The strain along [010] under uniaxial stress that gives BaSrTi2O6 (Cm) a chosen mean nearest-neighbour distance

The target is a mean nearest-neighbour distance of 2.050 Å for BaSrTi2O6 (Cm), within 0.001 Å. The setting to vary is strain along [010] under uniaxial stress. Each run uses PBEsol in Quantum ESPRESSO 7.5. The settings at which a calculation may be performed are restricted to -1.5, -1, -0.5 and 0 %.

The search begins at 0 %. There the value is 2.064 Å. So far the result was too high. It is known that stretching a crystal usually moves its atoms apart. That pointed to −0.5 % as the next setting. The run gave 2.060 Å.

The last two runs give a straight line. That line hits the target at roughly −1.75 %. So the next run is at −1.5 %. It yields 2.050 Å. This result is within the tolerance. In total the search used three runs.

The table shows each run in turn. The first row is the first run made.

<table>
<tr><th>strain (%)</th><th>mean nearest-neighbour distance (Å)</th></tr>
<tr><td>0</td><td>2.064</td></tr>
<tr><td>−0.5</td><td>2.060</td></tr>
<tr><td>−1.5</td><td>2.050</td></tr>
</table>